The target is a density of states near the Fermi level of 0.7 states/eV per atom, within 0.1 states/eV per atom. There are 11 crystals of space group Pmmm to choose from. Candidates are calculated one by one, using PBE in GPAW. For each candidate, the mean atomic mass is known in advance. It is shown below.

| candidate | mean atomic mass (u) |
|---|---|
| ZrAlB4 | 26.91 |
| ScVB4 | 23.19 |
| Al4NiCu2Ir | 60.74 |
| MnNiPdPt | 103.78 |
| Zr2TiVC4 | 41.16 |
| ZrTeO4F2 | 40.10 |
| Ga2Fe3Ag3 | 78.82 |
| TiTaW2 | 149.12 |
| Al2NiPt | 76.93 |
| Na3Cu3AsN | 43.57 |
| MnCoPdPt | 103.84 |

For crystals of space group Pmmm, earlier results link two properties. When the mean atomic mass is higher, the density of states near the Fermi level is mostly higher. The search follows this trend.

First comes MnNiPdPt. Its result is 0.9 states/eV per atom. This lies above the target. A lower mean atomic mass should help. Ga2Fe3Ag3 is taken next, with a mean atomic mass of 78.82 u. The result is 0.7 states/eV per atom. This crystal meets the target of 0.7 states/eV per atom. The search is complete.